Determination of the pressure giving a set band gap for Ge3Sn5O8 (Cm)

Question: at which pressure does the band gap of Ge3Sn5O8 (Cm) reach 2.121 eV, within 0.010 eV? Answered by calculations with HSE06@PBE in GPAW. The geometries used here come from a relaxation with rev-vdW-DF2. Given: calculations can be carried out at 0, 0.5, 1 and 1.5 GPa and at no intermediate or further setting.

First run, at 0 GPa: 2.222 eV. Since the first run already sat at an end of the range and came out too high, every remaining candidate lies on one side of it. Next: 1 GPa. Result: 2.101 eV. The results at 0 GPa and 1 GPa lie on either side of the target. At 0.5 GPa, between the two: 2.158 eV. No setting meets the target. The neighbouring settings 0.5 GPa and 1 GPa give results on either side of 2.121 eV, but neither lies within the tolerance. The closer is 1 GPa, with 2.101 eV. Linear interpolation between the two results reaches the target at about 0.82 GPa.